## Target density of states near the Fermi level among crystals that contain platinum

Which of 14 crystals that contain platinum has a density of states near the Fermi level of 0.65 states/eV per atom within 0.02 states/eV per atom is determined by SCAN calculations in GPAW 26.7.0, one candidate at a time. The mean nearest-neighbour distance of each candidate is known from earlier calculations:

```
candidate             mean nearest-neighbour distance (Å)
LiZn2Pt (Heusler)                                   2.589
LiLu2Pt (Heusler)                                   2.936
LiY2Pt (Heusler)                                    3.033
Pd2PtIrGe4 (Pm)                                     2.447
ScPt (CsCl type)                                    2.825
LiSc2Pt (Heusler)                                   2.842
Al2CuPt (P3m1)                                      2.508
In2Pt (antifluorite)                                2.745
Cd2Pt (antifluorite)                                2.740
YPt3B (Pm-3m)                                       2.315
NiPd2PtGe4 (Pm)                                     2.424
PtBi (CsCl type)                                    3.004
Mg2Pt (antifluorite)                                2.680
PtMo3 (Cu3Au type)                                  2.775
```

In crystals that contain platinum, earlier results link a larger mean nearest-neighbour distance mostly to a higher density of states near the Fermi level. This trend guides which candidate comes next.

The search begins with PtMo3, at 0.71 states/eV per atom. This is too high, so a crystal with a smaller mean nearest-neighbour distance is next: Cd2Pt, at 2.740 Å. It gives 0.29 states/eV per atom. The value is below the target. A candidate with a larger mean nearest-neighbour distance, In2Pt at 2.745 Å, gives 0.35 states/eV per atom. Of the values computed in three runs, the one for PtMo3 (0.71 states/eV per atom) came closest. By those results and the search rule, the wanted crystal should have a mean nearest-neighbour distance between 2.745 Å and 2.775 Å. No untried candidate falls there, so the search ends without a result.